**Adjusting the pressure to obtain a given mean nearest-neighbour distance in W3Mo5N8 (P-6m2)**

I looked for the pressure at which the mean nearest-neighbour distance of W3Mo5N8 (P-6m2) reaches 2.1290 Å, within 0.0010 Å, by calculating it with r2SCAN in VASP. Only 0, 5, 10 and 20 GPa can be used as settings.

The first run, at 5 GPa, gives 2.1505 Å.
The value so far is too high. Since pressure usually brings the atoms closer together, I moved to 10 GPa, which gave 2.1429 Å.
A straight line through the last two runs reaches the target at about 19.1 GPa. The nearest available setting is 20 GPa, which gives 2.1286 Å.
The run at 20 GPa gives 2.1286 Å, which meets the target of 2.1290 Å.